## Which of the crystals of space group C2/c comes closest to the wanted formation energy

The question here is which of 10 crystals of space group C2/c has a formation energy of -0.8774 eV/atom, within 0.0900 eV/atom, where the formation energy is calculated with r2SCAN in GPAW 26.7.0 one candidate at a time. For each candidate, the mean nearest-neighbour distance is known from earlier work, and the table below summarises it.

```
candidate   mean nearest-neighbour distance (Å)
VZnF5                                     1.929
Ag2PbO2                                   2.126
SiGe2SnO8                                 1.843
Na2PbO2                                   2.199
Na3BSeS2                                  2.274
NaSbS2                                    2.566
Na3BS3                                    2.247
Sc2Al2InN5                                2.099
SiO2                                      1.616
PtP2                                      2.263
```

Since earlier results for crystals of space group C2/c show that those with a larger mean nearest-neighbour distance mostly have a higher formation energy, we let the mean nearest-neighbour distance guide which candidate comes next.

For Sc2Al2InN5, the first candidate, the calculation yields -1.2975 eV/atom.

Below target. The next choice is Na3BS3, with a larger mean nearest-neighbour distance of 2.247 Å. Its result is -1.1460 eV/atom.

From a straight line through the previous two points, the target should correspond to a mean nearest-neighbour distance near 2.509 Å. NaSbS2, with 2.566 Å, is the closest candidate left and comes out at -0.8303 eV/atom.

With this result the search is complete, as this crystal is the one we set out to find.